## Which of the crystals of space group R3m reaches the target band gap

The target is a band gap of 3.531 eV, within 0.100 eV, among 10 crystals of space group R3m. We evaluate the candidates singly with r2SCAN in VASP. The crystal structures stem from an earlier PBE relaxation.

For every candidate, we know the mean atomic mass in advance, as the table shows.

```
candidate,mean atomic mass (u)
AlIn3N4,53
AlGa3AsP3,50
In5Sb2As3,104
MoSiC2,37
AlIn3AsP3,67
Cu3AgPt,99
AlGaO3,29
ZrAlIn2BO6,41
Cd4SnTeSe4,101
Ta3VWC5,84
```

Among crystals of space group R3m, a higher mean atomic mass mostly goes with a smaller band gap, according to earlier results. The search uses this to pick the next candidate.

The search starts with Ta3VWC5 and yields 0.000 eV. Since the value lies below the target, we choose a lower mean atomic mass and calculate AlGaO3 (29 u), which gives 3.470 eV. This crystal meets 3.531 eV, and the search concludes.